The question is which pressure gives LiZnP (half-Heusler) a volume per atom of 15.836 Å³, within a tolerance of 0.100 Å³. Each step is a calculation with PET-OMat-S, carried out in UPET. Because runs can only be performed at 0, 4, 8 and 12 GPa, the question comes down to choosing among these settings.

At 8 GPa, the opening run comes out at 14.286 Å³. It is known that pressure lowers the volume per atom. Since the value found so far is too low, the search shifts accordingly to 4 GPa, where the result is 14.962 Å³. A straight line through the last two runs reaches the target at about -1.2 GPa. The nearest available setting is 0 GPa, which gives 15.844 Å³. This is within the tolerance of the target value, so no further runs are needed.